Question for this entry: at which pressure does the volume per atom of BaHfAl2O6 (P4/mmm) come to 10.20 Å³ (within 0.02 Å³)? I answer it with r2SCAN runs in the unnamed plane-wave code. Runs are possible at 0, 2.5, 5 and 7.5 GPa and at no other setting.

The first run, at 0 GPa, gives 10.42 Å³. The current value is too high, and pressure lowers the volume per atom. That points me to 5 GPa, which came out at 10.19 Å³.

Good enough: the result is within tolerance, and I made two runs in total. Exactly 10.20 Å³ would come at about 4.78 GPa, interpolating between runs.